The task is to find, among 15 crystals that contain tungsten, one whose density of states near the Fermi level is 0.70 states/eV per atom to within 0.03 states/eV per atom. Each candidate is calculated separately with r2SCAN in VASP. Earlier calculations give the mean nearest-neighbour distance of each candidate, as listed in the table below.

| candidate | mean nearest-neighbour distance (Å) |
|---|---|
| TiW2 (Fmmm) | 2.71 |
| Ti2AlW (P4_2/mmc) | 2.56 |
| WMoSb2P2 (Cm) | 2.49 |
| ZrWSi2Ge2 (C2) | 2.57 |
| TiW3 (C2/m) | 2.71 |
| IrWO4 (Cmmm) | 1.97 |
| PtRu2W (Amm2) | 2.63 |
| TaWN2 (P-3m1) | 2.20 |
| Ta4WN5 (P-6m2) | 2.21 |
| CoW (Pmma) | 2.58 |
| WO2 (P4_2/mnm) | 1.97 |
| HfWN2 (P4/mmm) | 2.21 |
| WSb2 (I4/mcm) | 2.88 |
| Cr5W3 (Cmm2) | 2.47 |
| WMo5 (C2/m) | 2.73 |

Among crystals that contain tungsten, a larger mean nearest-neighbour distance mostly goes with a higher density of states near the Fermi level, according to earlier results. We use this to choose the next candidate. The search starts with Ta4WN5, which gives 0.22 states/eV per atom. The result is below the target. We therefore turn to a crystal with a larger mean nearest-neighbour distance, namely PtRu2W (2.63 Å), and obtain 0.71 states/eV per atom. No further crystals need to be checked, since this one is within the tolerance of the target.